The task: find which of 11 elemental crystals reaches a maximum lasting d-shell moment of 0.12 μB, within 0.03 μB, calculating one candidate at a time with PBEsol+DMFT in w2dynamics 1.1.5 on the bands of Quantum ESPRESSO 7.5. Before these calculations, all structures had been relaxed with PBEsol. DMFT describes the paramagnet at 600 K. The table lists the maximum instantaneous d-shell moment of each candidate from earlier calculations.

```
candidate  max. instantaneous moment of a d shell (μB)
Fe (hcp)                                           1.8
Fe (fcc)                                           1.9
Ni (hcp)                                           1.0
Co (fcc)                                           1.6
Pd (hcp)                                           0.7
Ni (R-3m)                                          1.0
Fe (bcc)                                           2.3
Co (hcp)                                           1.6
Mo (fcc)                                           1.8
Mn (bcc)                                           2.2
Ni (fcc)                                           1.0
```

Earlier results for elemental crystals show that those with a larger maximum instantaneous d-shell moment mostly have a larger maximum lasting d-shell moment. This guides the choice. The first result, for Fe (bcc), is 1.63 μB. This is more than the target, which points toward a smaller maximum instantaneous d-shell moment. Pd, with 0.7 μB, gives 0.14 μB. The search therefore ends here with the crystal sought.